Determination of the thickness of a film with (100) faces at which ZnGeN2 (Pna2_1) reaches a target minimum direct gap

Objective: find the thickness of a film with (100) faces at which the minimum direct gap of ZnGeN2 (Pna2_1) reaches 1.56 eV within 0.02 eV. Each run is an LDA calculation in Quantum ESPRESSO. Runs are available only at the following settings: 5.4, 8.1, 10.8 and 13.5 Å.

The initial calculation at 10.8 Å yields 1.10 eV. The value is too low, and the direction of change is not yet known. A second run at 13.5 Å gives 1.09 eV. The opposite direction is required. At 8.1 Å, the value is 1.16 eV. The target has not yet been reached in the direction of the last step, so the setting is moved further, to 5.4 Å. Result: 1.57 eV. The tolerance is met. No further runs are made.

Each run described above appears below, ordered by time of execution.

```
thickness (Å)  minimum direct gap (eV)
10.8                              1.10
13.5                              1.09
8.1                               1.16
5.4                               1.57
```